Using PBEsol calculations in Quantum ESPRESSO 7.5, one crystal at a time, we look among 16 films that contain gallium for a band gap of 2.005 eV, within 0.080 eV. For each candidate, the mean nearest-neighbour distance has been calculated before, and we gather these values in the table below.

| candidate | crystal structure | film | mean nearest-neighbour distance (Å) |
|---|---|---|---|
| GaInN2(11-20) | – | 8 Å, In at the surface | 1.958 |
| GaInP2(110) | I-42d | 6.0 Å | 2.379 |
| GaCuSO(11-20) | P3m1 | 6.9 Å | 2.024 |
| ScGaN2(11-20) | R3m | 9.9 Å | 1.951 |
| Ga2PN(100) | Pmn2_1 | 7.0 Å | 1.995 |
| MgGaAu2(10-10) | P6_3/mmc | 7.6 Å | 2.638 |
| Y2AlGaN4(010) | Cm | 3.5 Å | 1.898 |
| LiGaO2(100) | Pna2_1 | 8.1 Å | 1.807 |
| Ga3AsP2(100) | I-4m2 | 5.8 Å | 2.363 |
| Sc2AlGaN4(110) | P4/mmm | 4.3 Å | 2.045 |
| Hf2GaSi(100) | Pmn2_1 | 3.7 Å | 2.624 |
| AlGaO3(11-20) | R-3 | 9.8 Å | 1.854 |
| GaInAsN(11-20) | P3m1 | 3.8 Å | 2.030 |
| GaN(110) | zinc blende | 11.1 Å | 1.913 |
| Ga3InN4(010) | Cm | 8.2 Å | 1.927 |
| GaIn3P4(11-20) | R3m | 4.1 Å | 2.414 |

Earlier results for films that contain gallium show that mean nearest-neighbour distance and band gap mostly move in opposite directions, so that a larger mean nearest-neighbour distance tends to go with a smaller value of band gap. We use this to guide the choice among the candidates.

Beginning with GaInP2(110), we find 0.535 eV. That falls short, so we pick a candidate with a smaller mean nearest-neighbour distance, namely GaN(110) (1.913 Å), which yields 1.584 eV. The value lies below the target, so the next candidate should have a smaller mean nearest-neighbour distance. We take LiGaO2(100), with 1.807 Å, and obtain 2.021 eV. The result meets the condition, so this is the crystal sought, found after three runs.